The question here is which biaxial strain in the (001) plane brings the density of Si2Ge (C2/m) to 3.456 g/cm³, with a tolerance of 0.009 g/cm³. The runs were done with SevenNet-0 in SevenNet. Only the settings -4.5, -3, -1.5 and 0 % are available for runs.

We start at 0 % and obtain 3.331 g/cm³. Because stretching a crystal usually lowers its density, a value that is too low calls for -1.5 % next. This run gives 3.392 g/cm³.

From the last two runs, a linear estimate places the target at about -3.1 %. At -3 %, the nearest available setting, we obtain 3.453 g/cm³. The result lies within the tolerance, and the search is done after three runs.